**Finding the pressure that gives AlGaIn2P4 (R3m) a chosen density**

For AlGaIn2P4 (R3m) I look for the pressure at which the density comes to 4.205 g/cm³, within 0.008 g/cm³, using CHGNet 0.3.0 calculations in the chgnet package. Keep in mind that the only settings I am able to compute are 0, 1, 2 and 3 GPa.

Starting at 0 GPa, I find 4.041 g/cm³. I have a value that is too low. Because pressure raises the density, the next setting to try is 2 GPa, and it yields 4.161 g/cm³.

If the value changed linearly, the target would be reached at about 2.7 GPa. The closest available setting is 3 GPa. It gives 4.207 g/cm³. With 4.207 g/cm³ at 3 GPa, I have reached 4.205 g/cm³ within the tolerance, after three runs in total.